**Adjustment of pressure to reach the required lattice parameter a of YAlInN3 (Imm2)**

For YAlInN3 (Imm2), the pressure is varied until the lattice parameter a equals 3.11 Å within 0.01 Å. Each run is a PET-OMAD-S calculation in UPET 0.3.1. The accessible settings are limited to 0, 4, 8 and 16 GPa.

A first calculation at 8 GPa returns 3.14 Å. Value so far: too high. Known behaviour: pressure usually shortens the lattice parameters. Next setting: 16 GPa, result 3.11 Å. The target of 3.11 Å is met within tolerance, and the search stops here.